The question was which of 10 crystals of four elements reaches a volume per atom of 13.2 Å³ within 0.2 Å³, and we answered it by calculating one candidate at a time with PBEsol in the unnamed code.

Below, each candidate is shown with its known mean atomic mass.

\begin{tabular}{lrr}
\hline
candidate & structure & mean atomic mass (u) \\
\hline
TiNb2VO8 & Cmm2 & 34.4 \\
ZrRuPb2O6 & Fm-3m & 70.3 \\
Na4Sb4Se7S & R3m & 72.7 \\
ZrHfSn2O6 & P4/mmm & 60.3 \\
ScAl6InN8 & Cm & 27.1 \\
LiNbCoO4 & P4\_322 & 31.8 \\
NbVIr2O8 & Immm & 54.7 \\
BaTi2PbO6 & Amm2 & 53.6 \\
Sc2Al2SiO8 & C2/m & 23.1 \\
Au2Pb3O5F2 & I4/mmm & 94.5 \\
\hline
\end{tabular}

In earlier results for crystals of four elements, the volume per atom was mostly larger where the mean atomic mass was higher. The search uses this as a guide.

We started with Au2Pb3O5F2, which gives 15.4 Å³.

The result exceeds the target, so the next choice was ZrRuPb2O6, with its lower mean atomic mass of 70.3 u. It gives 13.1 Å³.

That is close enough to the target, 13.2 Å³, and the search ends with this crystal after two runs.